This section seeks, among 10 crystals that contain strontium, a crystal whose maximum zone-centre phonon frequency without LO shift equals 653.3 cm⁻¹ to within 20.0 cm⁻¹, with each candidate calculated in turn using MACE-MPA-0 as implemented in MACE.

As a starting point, the table below collects the bulk modulus of each candidate, as obtained in earlier calculations.

| candidate | bulk modulus (GPa) |
|---|---|
| SrAl2SnO6 (R3) | 153.2 |
| SrNbAl2O6 (P4/mmm) | 186.2 |
| Ba2SrBiP (P4/mmm) | 29.9 |
| Sr3HfRuO7 (I4mm) | 135.8 |
| Sr2HfSnO6 (C2/m) | 149.9 |
| Sr3HfSnO7 (I4mm) | 130.4 |
| SrHfNi2Sb2 (R3m) | 64.1 |
| SrHfNi4Si4 (C2/m) | 121.0 |
| SrAg4PbO4 (C2) | 35.1 |
| Sr3Fe2CuO6 (P4/mmm) | 92.8 |

The choice of candidates is guided by earlier results for crystals that contain strontium, in which the maximum zone-centre phonon frequency without LO shift is mostly higher where the bulk modulus is higher.

1. The search begins with SrNbAl2O6, whose maximum zone-centre phonon frequency without LO shift comes out as 831.8 cm⁻¹.
2. With the value too high, the next choice is Sr2HfSnO6, which has a lower bulk modulus of 149.9 GPa and gives 734.1 cm⁻¹.
3. The last two results, joined by a straight line, point to a bulk modulus of about 119.9 GPa. The search therefore continues with SrHfNi4Si4, whose bulk modulus of 121.0 GPa is the closest among those left, and obtains 375.7 cm⁻¹.
4. From a straight line through the last two results, the target should correspond to a bulk modulus of roughly 143.4 GPa, and the nearest remaining candidate, Sr3HfRuO7 with 135.8 GPa, gives 648.5 cm⁻¹.

It follows that this is the crystal being looked for, found after four runs.